The search covers 11 point defects in crystals that contain sulfur, with a target gap between filled and empty levels of 2.4 eV and a tolerance of 0.1 eV. The gap between filled and empty levels of one candidate at a time is calculated with HSE06+D3(BJ) in the unnamed plane-wave code.

The distance to the site's neighbours of each candidate is known from earlier calculations and is listed below.

| candidate | crystal structure | defect | mean distance to neighbours (Å) |
|---|---|---|---|
| Hf2PtS6 | P-3m1 | As-doped, cell of 36 atoms | 2.64 |
| HfS2 | CdI2 type | Se-doped, cell of 27 atoms | 2.65 |
| S | P3_221 | Li-doped, cell of 27 atoms | 2.50 |
| GeS2 | P4_2/nmc | Si-doped, cell of 24 atoms | 2.14 |
| SnS2 | R-3m | Ir-doped, cell of 36 atoms | 2.37 |
| HfS3 | P2_1/m | Si-doped, cell of 32 atoms | 2.75 |
| TiS2 | CdI2 type | Se-doped, cell of 27 atoms | 2.52 |
| Zn2In2S5 | R3m | Cd-doped, cell of 36 atoms | 2.49 |
| SiS2 | CdI2 type | Ge-doped, cell of 27 atoms | 2.35 |
| NbS3 | P-1 | 12.5% Zr | 2.59 |
| Bi3Te2S | P-3m1 | Sb-doped, cell of 36 atoms | 3.05 |

As a guide, earlier data on point defects in crystals that contain sulfur show that the gap between filled and empty levels is mostly smaller for those whose distance to the site's neighbours is larger.

For Li-doped S, the first candidate, the gap between filled and empty levels comes out as 0.9 eV. The result is too low. The next candidate, Ge-doped SiS2, has a smaller distance to the site's neighbours (2.35 Å) and gives 2.0 eV. The value lies below the target, so Si-doped GeS2, whose distance to the site's neighbours is smaller at 2.14 Å, is calculated next. It gives 2.4 eV. This lies inside the tolerance, which identifies this crystal as the one sought.